We seek, among 9 crystals that contain arsenic, a crystal whose minimum direct gap is 0.427 eV to within 0.050 eV. Each candidate is calculated in turn using revPBE in Quantum ESPRESSO 7.5. All structures had been relaxed with PBEsol before these calculations were made. The table lists the known mean atomic mass of every candidate.

```
candidate    structure  mean atomic mass (u)
AlGaIn2As4          Cm                    78
Ga2AsP             R3m                    61
Al2AsP             R3m                    40
Al2GaAs2P         P3m1                    51
ZnSnAsP     I2_12_12_1                    72
FeAsCl          Pmn2_1                    55
AlInSbAs          Pmm2                    85
Ga3SbAsP          Imm2                    73
In2AsP             R3m                    84
```

In earlier results for crystals that contain arsenic, crystals with a higher mean atomic mass mostly have a smaller minimum direct gap. This rule, which applies to crystals that contain arsenic, directs the search. The first candidate is AlInSbAs. Its minimum direct gap comes out as 0.284 eV. This is too low, so a crystal with a lower mean atomic mass is tried next: In2AsP, whose mean atomic mass is 84 u. It gives 0.179 eV. Contrary to the expected trend, In2AsP lies further from the target. The mean atomic mass alone does not decide the outcome, and we proceed. Since the result falls short, the next pick has a lower mean atomic mass: Ga3SbAsP at 73 u, yielding 0.400 eV. This crystal is the one sought, and the search ends.